# Si3N4 (P31c): finding the biaxial strain in the (10-10) plane that gives a chosen volume per atom

Using PET-OMat-S in UPET, I searched for the biaxial strain in the (10-10) plane that brings the volume per atom of Si3N4 (P31c) to 10.776 Å³, within 0.020 Å³. The available settings are 0, +0.8, +1.6 and +2.4 %. No runs are possible between or beyond these values.

I started at 0 %, which gave 10.668 Å³. The value so far is too low. Since stretching a crystal usually gives it more volume, I moved to +1.6 %, which gave 10.906 Å³.

A straight line through the last two runs reaches the target at about +0.73 %. The nearest setting available is +0.8 %, and it gave 10.787 Å³. Since this lies within the tolerance, no further runs were needed. The search took three runs in total.